Tuning the pressure to reach a chosen minimum optical phonon frequency for Ti2ZnSn (Pmmm)

For Ti2ZnSn (Pmmm), the question was which pressure would bring the minimum optical phonon frequency to 120.14 cm⁻¹, within 0.40 cm⁻¹. Runs with PBEsol in the unnamed code were made to settle it. Runs could be carried out only at 0, 1.5, 3, 4.5 and 6 GPa, so the search was restricted to these settings.

The first run, at 1.5 GPa, gave 117.58 cm⁻¹.
The value was too low. Since one run could not tell us the direction, we tried 0 GPa next and obtained 115.17 cm⁻¹.
The linear estimate from the last two runs was about 3.1 GPa. The closest setting available was 3 GPa, and it gave 119.88 cm⁻¹.
With the result inside the tolerance around the target of 120.14 cm⁻¹, the search finished after three runs.